### Data on Mg2PCl (P-6m2): lattice parameter c versus share of Cl replaced by Br

Calculations with PBEsol in VASP were used to determine at which share of Cl replaced by Br the lattice parameter c of Mg2PCl (P-6m2) comes to 5.33 Å, within 0.01 Å. Runs are available at 0, 33.3, 66.7 and 100 % and at no other settings, which means the setting in question can only be one of these.

A first calculation at 66.7 % yields 5.27 Å.

As the result is too low and the direction of change is not yet known, the next run is placed at 100 %, which yields 5.33 Å.

Since the value is within the tolerance, the search ends at this run, having used two runs in total.